The exercise asked which of 9 crystals that contain aluminium had a minimum direct gap of 4.564 eV, within 0.100 eV. The minimum direct gap was calculated with BLYP in VASP 6.6.1, one candidate at a time. All crystal structures had been relaxed beforehand with PBEsol. The known mean atomic mass of each candidate is given below.

\begin{tabular}{lr}
\hline
candidate & mean atomic mass (u) \\
\hline
K2AlTlBr6 (Fm-3m) & 78.9 \\
AlBN2 (P3m1) & 16.5 \\
NaLiAl2Se4 (C222\_1) & 50.0 \\
Sc3AlO6 (R3) & 25.8 \\
AlInCdO4 (R3m) & 45.5 \\
AlGa3O6 (R3) & 33.2 \\
Y3AlO6 (R3) & 39.0 \\
AlIn3O6 (R3) & 46.7 \\
Zn2Al3GaO8 (R-3m) & 29.2 \\
\hline
\end{tabular}

Earlier data on crystals that contain aluminium showed a higher mean atomic mass mostly paired with a smaller minimum direct gap. The next candidate was chosen with this in mind.

1. Starting with NaLiAl2Se4, we found a minimum direct gap of 2.686 eV.
2. Since the value was below the target, the search moved to a lower mean atomic mass with Sc3AlO6, at 25.8 u, which gave 4.516 eV.

The result was within the tolerance of the target, which identified this crystal as the one sought.